**Search among crystals of space group Pm for a target density**

Among 8 crystals of space group Pm, a crystal is sought whose density is 4.480 g/cm³, within 0.200 g/cm³. Each candidate is calculated in turn with PBE, using VASP. The table below gives the known mean atomic mass of every candidate.

```
candidate    mean atomic mass (u)
Zr2SbAs3S12                    51
ZrHfTi2Si4                     60
Mg5ZnSe5S                      51
Ti2Ta3NbC6                     67
Al3InSb2P2                     63
IrRu3Si4                       76
Hg2Pb2Se3S                    136
Mg4TeSe2S                      52
```

The choice is guided by earlier results for crystals of space group Pm: in these, a higher mean atomic mass mostly accompanies a higher density.

1. Starting with ZrHfTi2Si4, the result is 6.097 g/cm³.
2. This is too high, so a crystal with a lower mean atomic mass is taken next: Zr2SbAs3S12, whose mean atomic mass is 51 u. It gives 2.758 g/cm³.
3. From a straight line through the last two points, a mean atomic mass of about 56 u is expected to meet the target. Mg4TeSe2S comes closest at 52 u and gives 3.127 g/cm³.

The search ends here without a match. On the results so far and the rule guiding the search, the sought crystal should have a mean atomic mass between 52 u and 60 u, but none of the untried candidates falls in that range. The nearest result was that of Mg4TeSe2S, at 3.127 g/cm³.